**Looking through films that contain gallium for a given ionisation energy**

Which of 10 films that contain gallium has an ionisation energy of 4.6 eV, within 0.1 eV? We calculate the ionisation energy for one candidate at a time with PBEsol+D3 in GPAW 26.7.0. The geometries were not relaxed in this step, but earlier with PBE. The following table summarises what earlier calculations tell us about the band gap of each candidate.

| candidate | crystal structure | film | band gap (eV) |
|---|---|---|---|
| GaIn2AsP2(010) | Imm2 | 8.3 Å | 0.9 |
| Ga3Sb2P(100) | I-4m2 | 8.5 Å | 0.3 |
| GaIn4As5(010) | Imm2 | 10.8 Å | 0.6 |
| GaInAs2(11-20) | R3m | 10.6 Å | 0.7 |
| Ga2AsN(11-20) | R3m | 7.3 Å | 0.5 |
| GaAlP2(100) | P-4m2 | 13.6 Å | 1.0 |
| GaAlN2(100) | Pmn2_1 | 9.5 Å | 2.3 |
| Al3Ga3Sb3As2P(10-10) | P31m | 6.3 Å | 0.4 |
| Ga2Te3(010) | Cc | 12.9 Å | 0.6 |
| Ga2PN(11-20) | P3m1 | 7.1 Å | 1.0 |

Within films that contain gallium, earlier results show the band gaps and ionisation energies mostly rising together, with a larger band gap usually meaning a higher ionisation energy. This is what guides our choice. The first candidate is Al3Ga3Sb3As2P(10-10), and its ionisation energy comes out as 5.1 eV. To bring the result down, we choose Ga3Sb2P(100), whose band gap is smaller at 0.3 eV. The calculation gives 4.6 eV. This crystal meets the target of 4.6 eV within the tolerance, which ends the search after two runs.